The task is to locate the share of As replaced by P for which the formation energy of GaAlAs2 (Cm) equals -0.4181 eV/atom, with a tolerance of 0.0050 eV/atom. All runs use WC in SIESTA 5.4.2. Because the runs were restricted to 0, 33.3, 66.7, 83.3 and 100 %, intermediate settings are not considered here.

A first calculation is made at 0 % and gives -0.3991 eV/atom. Because the opening run at the extreme end of the range already produced a value above the target, the search could move in one direction only. At 33.3 % the result was -0.4209 eV/atom. That value is acceptable, and the search is complete.